Objective: a density of 3.18 g/cm³ ± 0.01 g/cm³ for Si3N4 (P31c), reached by adjusting the biaxial strain in the (11-20) plane. Method: PBEsol, run in the unnamed plane-wave code. Only -1, -0.5, 0, +0.5 and +1 % are available as settings for the runs.

Starting at 0 %, the result is 3.16 g/cm³. Status: the value is too low. It is known that stretching a crystal usually lowers its density. Setting −1 % lies on the side this indicates, and its result is 3.20 g/cm³.

A straight line through the last two runs reaches the target at about −0.50 %. The nearest available setting, −0.5 %, gives 3.18 g/cm³. This is within tolerance of the target, and the search ends.